Problem: for MnGa (P4/mmm), which biaxial strain in the (001) plane brings the volume per atom to 13.586 Å³ within 0.010 Å³? Each trial is a PBE calculation in VASP. The search is restricted to 0, +0.5, +1 and +1.5 %, since no other settings can be run.

We begin at 0 % and obtain 13.414 Å³. Because stretching a crystal usually gives it more volume, a result that is too low calls for +0.5 % next. It gives 13.480 Å³.

The last two runs, joined by a straight line, meet the target at about +1.30 %. At +1.5 %, the nearest setting, the result is 13.608 Å³. The target lies between the results at +0.5 % and +1.5 %, so +1 %, between the two, comes next. It gives 13.546 Å³. The search ends without a match: +1 % and +1.5 % are neighbouring settings whose results bracket 13.586 Å³, yet both miss the tolerance. Closest is +1.5 % (13.608 Å³). Linear interpolation places 13.586 Å³ at about +1.32 %.